Calculations with PBE in VASP tell us at which share of P replaced by Sb the formation energy of AlIn3P4 (Pmm2) equals -0.17 eV/atom within 0.01 eV/atom. The available runs use 0, 25, 50, 75 and 100 %, and nothing lies in between.

At 75 %, the first calculation yields -0.14 eV/atom.

The value is too high, but one run cannot tell us the direction. So we try 25 % and obtain -0.24 eV/atom.

A linear estimate gives about 60 %. Since 50 % is the nearest available setting, we run it and get -0.17 eV/atom.

The result falls within the tolerance, which completes the search.